**The maximum zone-centre phonon frequency without LO shift of crystals of four elements: picking a crystal that meets a target**

We are looking for a maximum zone-centre phonon frequency without LO shift of 573.6 cm⁻¹, within 20.0 cm⁻¹, among 11 crystals of four elements. The maximum zone-centre phonon frequency without LO shift is calculated for one crystal at a time, with PET-MAD-S 1.6 in UPET.

For each candidate, the bulk modulus is known from earlier calculations and is shown in the table.

| candidate | bulk modulus (GPa) |
|---|---|
| Zn4Te2SeS (P3m1) | 55.4 |
| MgAg2GeS4 (I-4) | 54.5 |
| CuAuPd2Sn (P3m1) | 119.2 |
| K2TaVO6 (P4/mmm) | 186.7 |
| Zr6HfCN6 (Cm) | 207.9 |
| HfNb2WN4 (Pmm2) | 258.5 |
| NbWMoSi6 (Fmm2) | 180.5 |
| Zr2Nb2Si3Ge (Pm) | 151.8 |
| AlCuSeS (P-4) | 73.9 |
| Al2Ga3InSb6 (Cm) | 47.7 |
| Ti2MoSi2C5 (R3m) | 190.8 |

Earlier results for crystals of four elements show that those with a higher bulk modulus mostly have a higher maximum zone-centre phonon frequency without LO shift. We use this to guide the choice.

First up is CuAuPd2Sn, with a result of 214.8 cm⁻¹.

Being below the target, the result points to a higher bulk modulus. For HfNb2WN4 (bulk modulus 258.5 GPa), the calculation gave 665.6 cm⁻¹.

The last two results define a straight line that meets the target at a bulk modulus of around 230.1 GPa. The nearest remaining crystal is Zr6HfCN6 (207.9 GPa), which gives 570.1 cm⁻¹.

So this crystal is the one we were looking for.